# Locating a chosen volume per atom within crystals that contain antimony

Among 16 crystals that contain antimony, I searched for one whose volume per atom equals 25.61 Å³ to within 0.40 Å³, using PBE calculations in the unnamed plane-wave code, one candidate at a time. For all candidates, the mean atomic mass is known beforehand. The values are listed below.

| candidate | mean atomic mass (u) |
|---|---|
| BiSb2Se (P6/mmm) | 132.87 |
| Ga3BSb2 (P6/mmm) | 77.25 |
| GeSb3O2 (P4/mmm) | 78.32 |
| CoSbH4 (P6/mmm) | 30.79 |
| MnSb (rock salt) | 88.35 |
| ZrSb2S4 (I4/mmm) | 66.14 |
| SbS2 (Pnnm) | 61.96 |
| Sc2B2Sb (P6/mmm) | 46.66 |
| CuSb5 (P-1) | 112.06 |
| BiSbS4 (P-3m1) | 76.50 |
| Ge2Sb (F-43m) | 89.01 |
| Sb2P3H (I4/mmm) | 56.24 |
| BeSb (WC type) | 65.39 |
| GaIn3Sb2N2 (P3m1) | 85.71 |
| ScSbS3 (P-6m2) | 52.58 |
| Al3GaSb4 (P-43m) | 79.71 |

To choose among the candidates, I relied on earlier results for crystals that contain antimony: in these, the volume per atom is mostly larger where the mean atomic mass is higher.

Starting with ZrSb2S4, I obtain 23.67 Å³.

The value is below the target. Moving to a higher mean atomic mass, I calculated Ga3BSb2, whose mean atomic mass is 77.25 u, and found 21.08 Å³.

Against the rule of thumb, Ga3BSb2 moved the result away from the target. The mean atomic mass evidently does not determine the outcome alone, and the search continued. Since the result falls short of the target, the next candidate has a higher mean atomic mass. I took Ge2Sb (89.01 u) and obtained 25.40 Å³.

This crystal is therefore the one I was looking for.